For Fe3CoB4 (Pm), I look for the strain along [001] under uniaxial stress at which the transverse strain comes to 0.7 %, within 0.1 %, using PET-OMat-S in UPET 0.3.1. The available runs cover -2, -1, +1 and +2 %, with nothing in between.

The first run, at +2 %, gives -0.6 %. At this point the result is too low, and a crystal that is stretched in one direction usually shrinks across it. That points to +1 %, and the run there gives -0.3 %. Drawing a straight line through the last two results, I expect the target near -2.3 %. I run the nearest available setting, -2 %, and get 0.6 %. That settles it: -2 % gives 0.6 %, within range of 0.7 %.